We sought the crystal among 14 crystals that contain tantalum whose longitudinal speed of sound is 7.304 km/s, within 0.100 km/s. The longitudinal speed of sound was calculated for one candidate at a time with PBEsol in the unnamed code.

Each candidate is listed below with its known mean atomic mass.

<table>
<tr><th>candidate</th><th>structure</th><th>mean atomic mass (u)</th></tr>
<tr><td>TaNb3CN3</td><td>P3m1</td><td>64.21</td></tr>
<tr><td>Ta3Nb</td><td>Fm-3m</td><td>158.94</td></tr>
<tr><td>TaNb5N6</td><td>P-62m</td><td>60.79</td></tr>
<tr><td>TaIr</td><td>P4/mmm</td><td>186.58</td></tr>
<tr><td>TaRh</td><td>P4/mmm</td><td>141.93</td></tr>
<tr><td>TaP</td><td>rock salt</td><td>105.96</td></tr>
<tr><td>TaPt</td><td>P4/mmm</td><td>188.01</td></tr>
<tr><td>Ta5NbN6</td><td>P-62m</td><td>90.14</td></tr>
<tr><td>TaNbN2</td><td>Amm2</td><td>75.47</td></tr>
<tr><td>TiTaSi4</td><td>F222</td><td>56.86</td></tr>
<tr><td>TiTaSi4</td><td>P2/c</td><td>56.86</td></tr>
<tr><td>NaTaO3</td><td>cubic perovskite</td><td>50.39</td></tr>
<tr><td>TaMoN2</td><td>P-6m2</td><td>76.23</td></tr>
<tr><td>Ti3TaSi2Ge2</td><td>Pmmm</td><td>65.75</td></tr>
</table>

In earlier results for crystals that contain tantalum, crystals whose mean atomic mass is higher mostly have a lower longitudinal speed of sound. We rely on this trend when selecting candidates.

1. The first calculation, for TaIr, gave 4.821 km/s.
2. With the result below the target, we turned to TaMoN2, whose mean atomic mass of 76.23 u is lower. It yielded 7.165 km/s.
3. A straight line through the last two results puts the target at a mean atomic mass of about 69.69 u. Of the remaining candidates, Ti3TaSi2Ge2 comes nearest, at 65.75 u, and it gave 5.527 km/s.
4. With Ti3TaSi2Ge2, the result moved away from the target. This shows that the mean atomic mass is not the whole story. To raise the result, the next candidate needed a lower mean atomic mass. NaTaO3, with 50.39 u, gave 7.288 km/s.

It is therefore the crystal that was looked for. The search required four runs.